To find which of 12 crystals of space group Cm reaches a band gap of 3.573 eV to within 0.100 eV, candidates were calculated in turn using PBE+D3 as implemented in CP2K 2026.2.

The candidates and their volume per atom, as known from earlier calculations, are set out below.

```
candidate   volume per atom (Å³)
Zn3CdHg2O6                  14.7
Bi4TeSe3S2                  29.1
LuAlGaInO6                  11.7
Hg3SeS2                     27.1
GaInO3                      12.5
ZnCdSn2O6                   13.5
AlGaInSb3                   31.7
Si3GeC2                     13.1
GaAl3N4                     10.8
GePb3C2                     22.9
Bi4TeSe2S3                  28.5
Ca4B3SbO10                  13.0
```

The choice was guided by earlier results for crystals of space group Cm, in which a larger volume per atom usually accompanied a smaller band gap.

1. The search begins with ZnCdSn2O6, which gives 0.699 eV.
2. This is too low, so a crystal with a smaller volume per atom is taken next: GaAl3N4, with a volume per atom of 10.8 Å³. It gives 3.578 eV.

Its result meets the target of 3.573 eV within the tolerance, which identifies it as the crystal sought.